Calculations with PET-OMat-S in UPET 0.3.1 were used to find the share of Al replaced by Pb at which AlIr (CsCl type) attains a lattice parameter a of 3.0158 Å, within 0.0030 Å. No settings other than 0, 3.12, 6.25 and 12.5 % can be used in the calculations.

A first run was made at 12.5 % and gave 3.0730 Å. Since the first run, at the outermost setting, gave too high a value, only one direction was left open. Accordingly, 6.25 % was examined next, and 3.0443 Å was obtained.

According to a straight line through the two latest results, the target lies at about 0.0 %. At 0 %, the nearest possible setting, 3.0143 Å was obtained. As this falls within the tolerance, no further settings were examined.